## Searching crystals that contain germanium for a target longitudinal speed of sound

Using UPET 0.3.1 at the PET-OMat-S level, I search 10 crystals that contain germanium for a longitudinal speed of sound of 7.84 km/s, with a tolerance of 0.10 km/s, calculating one candidate at a time.

The mean atomic mass is already known for every candidate and is listed below.

| candidate | structure | mean atomic mass (u) |
|---|---|---|
| TiNiGe2 | Pmn2_1 | 63.0 |
| SiGe5C6 | P31m | 38.6 |
| Fe3GeC | Pm-3m | 50.4 |
| PdPt3Ge4 | Pm | 122.8 |
| Si10GeC | Cm | 30.5 |
| Pd2SiGe | Pmc2_1 | 78.4 |
| Si5Ge3 | Pmm2 | 44.8 |
| Sc3GeSn | Pm-3m | 65.2 |
| CaY2Ge2 | P4/mbm | 72.6 |
| Ni3RuSi2Ge2 | Pm | 59.8 |

Among crystals that contain germanium, a higher mean atomic mass has mostly gone with a lower longitudinal speed of sound in earlier results, and I rely on this to choose among the candidates.

Fe3GeC is calculated first and gives 6.66 km/s. The result falls short of the target. I therefore choose Si10GeC, whose mean atomic mass is lower at 30.5 u, and obtain 7.86 km/s. The value agrees with 7.84 km/s within the tolerance, so this crystal is the answer to the search.